This section concerns the biaxial strain in the (001) plane needed for the band gap of YBiSbBrO4 (I4/mmm) to reach 1.273 eV, within a tolerance of 0.010 eV. I ran r2SCAN+SOC calculations in the unnamed code at successive settings. All calculations start from structures that I relaxed previously with PBEsol. Calculations can be carried out only at the following settings: -0.75, 0, +0.75 and +1.5 %.

I started the search at +1.5 %, which gave 0.978 eV. My first run, at an end of the range of settings, fell short of the target. With every remaining setting on one side of it, I continued with 0 % and obtained 1.168 eV. A straight line through the last two runs reaches the target at about -0.83 %. The nearest available setting is -0.75 %, which gave 1.270 eV. This is close enough to 1.273 eV to fall within the tolerance, so no further runs were needed.